For B2PN (P-4m2), the aim is to find the strain along [001] under uniaxial stress at which the volume per atom becomes 8.943 Å³, within 0.010 Å³. This was done with GFN1-xTB, using tblite. Keep in mind that we can run it at 0, +1.5, +3 and +4.5 %, and at no other setting.

At 0 %, the first calculation gave 8.867 Å³. The value so far is too low. Since stretching a crystal usually gives it more volume, the next setting belongs on the side that corrects this, so I tried +1.5 %, which gives 8.937 Å³. That meets the target within the tolerance, so there was no need to go further. In all, the search used two runs.